The aim is to find, among 8 crystals that contain copper, a crystal with a minimum direct gap of 1.684 eV, allowing 0.100 eV. Calculations with G0W0@r2SCAN in VASP are done for one candidate after another. Before these calculations, the crystal structures had been relaxed with r2SCAN. The known mean atomic mass of each candidate is shown below.

```
candidate  structure  mean atomic mass (u)
AlCu2BSe4        I-4                    60
CuSbS2          Pnma                    62
GaCu2BSe4        I-4                    65
InCu2BSe4        I-4                    71
YCuO2       P6_3/mmc                    46
Cu4SiGeS6         P1                    46
CuBC4N4        P-43m                    18
TlCu2BSe4        I-4                    82
```

Earlier results for crystals that contain copper show that those with a higher mean atomic mass mostly have a smaller minimum direct gap. This trend guides the choice among the candidates. The search starts with InCu2BSe4, whose minimum direct gap is found to be 1.292 eV. This is too low, so a crystal with a lower mean atomic mass is chosen next: GaCu2BSe4, with a mean atomic mass of 65 u. It gives 1.745 eV. This crystal is therefore the one being looked for, and the search stops.